**Selecting from crystals of space group P4/mmm that contain oxygen by net spin moment per atom**

Target: a net spin moment per atom of 0.250 μB, within 0.010 μB, among 13 crystals of space group P4/mmm that contain oxygen. Candidates are run one by one with r2SCAN in the unnamed plane-wave code. Before these calculations, each structure was relaxed with PBEsol.

The table lists the density of states near the Fermi level of every candidate, taken from earlier calculations.

| candidate | DOS within 0.2 eV of the Fermi level (states/eV per atom) |
|---|---|
| BaCaRu2O6 | 0.235 |
| Ba2VMnO6 | 0.182 |
| Sr2AlFeO6 | 0.239 |
| ZnCoPb2O4 | 0.293 |
| CoHgPb2O4 | 0.434 |
| Sr2TiCrO6 | 0.316 |
| Sr2RuPbO6 | 0.254 |
| La2ScFeO6 | 0.183 |
| MgCoPb2O4 | 0.275 |
| Ba2MnCrO6 | 0.369 |
| FeHgPb2O4 | 0.108 |
| Ba2MnFeO6 | 0.104 |
| Sr2TiFeO6 | 0.090 |

Earlier results for crystals of space group P4/mmm that contain oxygen show that those with a higher density of states near the Fermi level mostly have a smaller net spin moment per atom. This guides the choice here.

The search starts with Ba2VMnO6, which gives 0.397 μB.

That is too high, so a crystal with a higher density of states near the Fermi level is next: MgCoPb2O4, at 0.275 states/eV per atom. It gives 0.051 μB.

The last two results, on a straight line, call for a density of states near the Fermi level near 0.222 states/eV per atom. BaCaRu2O6 comes closest with 0.235 states/eV per atom and gives 0.413 μB.

On a straight line through the last two points, the target lies near a density of states near the Fermi level of 0.253 states/eV per atom. Sr2RuPbO6 (0.254 states/eV per atom) is nearest and yields 0.252 μB.

That matches the target of 0.250 μB, so this is the crystal sought. The search ends after four runs.